## Finding the biaxial strain in the plane normal to [001] at which MgTe (zinc blende) has the desired volume per atom

Calculations with PBE, run in the unnamed code, are used to find the biaxial strain in the plane normal to [001] that gives MgTe (zinc blende) a volume per atom of 33.91 Å³ within 0.06 Å³. The available settings are limited to -2.5, -1.5, 0, +2 and +2.5 %, and no runs can be made at other values.

A first run is made at 0 %. It gives 34.48 Å³. As stretching a crystal usually gives it more volume, and the present result is too high, the setting -1.5 % lies on the appropriate side. Its run gives 34.09 Å³. The last two runs, joined by a straight line, point to about -2.19 %. At -2.5 %, the nearest setting available, the result is 33.80 Å³. Result: no setting found. The target (33.91 Å³) lies between the values from -2.5 % and -1.5 %, two neighbouring settings, and both miss the tolerance. The closest value is 33.80 Å³, from -2.5 %. A linear estimate between them gives about -2.12 %.